Matching a minimum direct gap within crystals of four elements

Target: a minimum direct gap of 1.55 eV ± 0.20 eV, among 9 crystals of four elements. Each minimum direct gap is calculated individually with HSE06@PBE in GPAW. All calculations start from structures relaxed with r2SCAN. The table below lists the known mean atomic mass for every candidate.

\begin{tabular}{lr}
\hline
candidate & mean atomic mass (u) \\
\hline
GaIn3Cd2O8 (R-3m) & 54.8 \\
NaLaZr2O6 (Pmma) & 44.0 \\
MgIn4CdSe8 (F-43m) & 87.7 \\
Ba4CaSn5O15 (P4/mmm) & 56.9 \\
AlGa4InP6 (P3m1) & 50.5 \\
InCdS2Cl (P2/m) & 65.4 \\
Cd4SiGeO8 (P2/m) & 48.5 \\
Al2Ga2GeO8 (C2/m) & 30.3 \\
LaYAl2O6 (I-42m) & 37.8 \\
\hline
\end{tabular}

In earlier results for crystals of four elements, the minimum direct gap is mostly smaller where the mean atomic mass is higher. The search relies on this within these crystals.

The search begins with GaIn3Cd2O8, whose minimum direct gap is 2.49 eV. Above the target, so the search turns to a higher mean atomic mass. InCdS2Cl, at 65.4 u, yields 1.49 eV. The search therefore ends here, with this crystal as the one sought.